# Finding the biaxial strain in its plane that gives HfTiSe2S2 (single layer) its target band gap

This part of the work searches over biaxial strain in its plane for HfTiSe2S2 (single layer) until its band gap matches 0.91 eV to within 0.02 eV, using HSE03 calculations in the unnamed code. For the geometry, we relied on structures relaxed earlier with r2SCAN. The available settings are -1.6, -0.8, 0, +0.8 and +1.6 %, and nothing in between can be run.

Starting from 0 %, we get 0.72 eV.

This falls short of the target, and a single run gives no direction, so we added a run at +1.6 %. The result is 0.90 eV. That result falls inside the tolerance, which completes the search.